We look for the pressure at which RhSn (P2_13) has a lattice parameter a of 5.1154 Å. A deviation of up to 0.0020 Å is accepted. Each run is a PBEsol calculation with VASP 6.6.1. Runs can be done at 0, 1.5, 3 and 4.5 GPa and nowhere else. Any answer has to come from one of these settings.

The first run, at 0 GPa, gives 5.1304 Å. The last result is too high. The relevant physics is that pressure usually shortens the lattice parameters. 1.5 GPa lies on the side this suggests. Its result is 5.1155 Å. This matches 5.1154 Å within the tolerance. No further runs are needed.